Goal: the biaxial strain in the (0001) plane at which HfSiC2 (P3m1) has an in-plane stress of -3.066 GPa, within 0.200 GPa. Calculations with SevenNet-l3i5+D3(BJ) in SevenNet. Only -1.6, -0.8, +0.8 and +1.6 % are available as settings.

At +1.6 % the result is 1.802 GPa. The value is too high. Since more stretching needs more tensile stress, the next setting is -0.8 %, which gives -1.404 GPa. The last two points, joined by a straight line, give about -2.04 %. Closest available is -1.6 %, giving -3.129 GPa. This lies within tolerance. No further runs are needed.

The table lists each run in sequence.

| strain (%) | in-plane stress (GPa) |
|---|---|
| 1.6 | 1.802 |
| -0.8 | -1.404 |
| -1.6 | -3.129 |